The question is which of the 15 crystals that contain niobium reaches a formation energy of -2.90 eV/atom within 0.10 eV/atom. Each candidate gets its own calculation with MACE-MPA-0 in MACE. The mean nearest-neighbour distance of each candidate is known from earlier calculations. The table lists it.

```
candidate,structure,mean nearest-neighbour distance (Å)
NbMo3,P2/m,2.75
TiNbCo4,R-3m,2.49
NbMo2Si6,C222,2.56
TaNbSb2,Imm2,2.81
TaNbO4,Pmn2_1,1.99
ZrNb2Re,P2/m,2.76
NbVSe4,Cmmm,2.51
Nb2Co7,C2/m,2.43
NbAgS3,R3c,2.38
TiNbO4,Cmmm,2.01
Ta2NbAl9,C2/m,2.66
Nb4ZnPbC2,P-6m2,2.39
TiNbAl2Co8,R3m,2.46
Ta4Nb2O15,Cm,1.95
TaNbN2,P-6,2.07
```

Earlier results for crystals that contain niobium show that a larger mean nearest-neighbour distance mostly goes with a higher formation energy. This guides the choice among the candidates. TaNbSb2 goes first and gives -0.01 eV/atom. Since this exceeds the target, the search moves to a smaller mean nearest-neighbour distance. TiNbO4 has 2.01 Å and gives -2.89 eV/atom. This crystal meets the target of -2.90 eV/atom. The search stops here.